At what biaxial strain in the (001) plane does the volume per atom of Nb2AsP (Imm2) reach 16.591 Å³, within 0.020 Å³? This is determined by calculations with PBE in VASP. Only the settings -2.25, -1.5, -0.75 and 0 % are available for runs.

Starting at 0 %, the result is 16.974 Å³. As stretching a crystal usually gives it more volume, and the present result is too high, the setting -0.75 % lies on the appropriate side. Its run gives 16.844 Å³. A linear estimate through the two latest runs gives about -2.21 %. The run at the nearest setting, -2.25 %, yields 16.604 Å³. This value meets the tolerance, and no further runs are needed.